### The surface energy we want: a search through films with (11-20) faces

The question is which of 9 films with (11-20) faces has a surface energy of 1.24 J/m², within 0.07 J/m². I calculate the surface energy with PBEsol in GPAW 26.7.0, one candidate at a time.

The table below lists the mean nearest-neighbour distance of each candidate from earlier calculations.

```
candidate       crystal structure    film  mean nearest-neighbour distance (Å)
MgHgSe2(11-20)                R3m   8.6 Å                                2.554
Ga2TeSe(11-20)               R-3m   4.0 Å                                2.598
NbSiGeC(11-20)               P3m1   5.5 Å                                2.068
WSiC2(11-20)                  R3m   9.3 Å                                1.898
ScB2(11-20)                P6/mmm  10.9 Å                                1.978
Ca2BrN(11-20)                R-3m   3.7 Å                                2.385
CdO(11-20)               wurtzite   5.5 Å                                2.115
Cd2TeS(11-20)                 R3m   6.5 Å                                2.547
NaYSO(11-20)                 P3m1   6.4 Å                                2.183
```

Earlier results for films with (11-20) faces show that those with a larger mean nearest-neighbour distance mostly have a lower surface energy, and I use that to guide the choice.

First comes CdO(11-20). Its surface energy is 0.87 J/m². That is too low, so I take a crystal with a smaller mean nearest-neighbour distance next: ScB2(11-20), whose mean nearest-neighbour distance is 1.978 Å. It gives 3.27 J/m². From the last two results, a straight line gives about 2.094 Å for the mean nearest-neighbour distance. I take NbSiGeC(11-20) (2.068 Å), the nearest candidate left, and get 1.36 J/m². I have no untried candidate left in the range that matters. The data and the search rule put the mean nearest-neighbour distance of the wanted crystal between 2.068 Å and 2.115 Å, yet every remaining crystal lies outside that window. NbSiGeC(11-20) comes closest with 1.36 J/m².